We have 15 single layers and want one whose work function is 5.142 eV, give or take 0.070 eV. The work function is calculated with PBEsol in GPAW, one candidate at a time. For each candidate, the mean nearest-neighbour distance is known from calculations done before. The values are:

| candidate | mean nearest-neighbour distance (Å) |
|---|---|
| MoGeTe3 | 2.601 |
| Sc2GeTe4 | 2.823 |
| TaW2S6 | 2.409 |
| HfTeSe | 2.723 |
| ReMoSe2S2 | 2.418 |
| RuO2 | 1.980 |
| CoCl2 | 2.388 |
| HfSnTe4 | 2.874 |
| TiSnS4 | 2.459 |
| TaCrS4 | 2.372 |
| TiBr3 | 2.554 |
| TiWTe4 | 2.721 |
| V2FeO6 | 1.914 |
| Ga2PbTe4 | 2.858 |
| PtSnTe2S2 | 2.534 |

Earlier results for single layers show that those with a larger mean nearest-neighbour distance mostly have a smaller work function. We use this to guide the choice.

1. The search opens with RuO2. Its work function is 6.262 eV.
2. The result is above the target, so the next pick has a larger mean nearest-neighbour distance. That is TiSnS4, with 2.459 Å, and it gives 6.288 eV.
3. Contrary to the rule of thumb, TiSnS4 took us further from the target. Clearly the mean nearest-neighbour distance doesn't decide everything, and the search goes on. To bring the value down to the target, we chose a crystal with a larger mean nearest-neighbour distance, namely HfSnTe4 at 2.874 Å. The result is 5.179 eV.

This is the one we were looking for, found after three runs.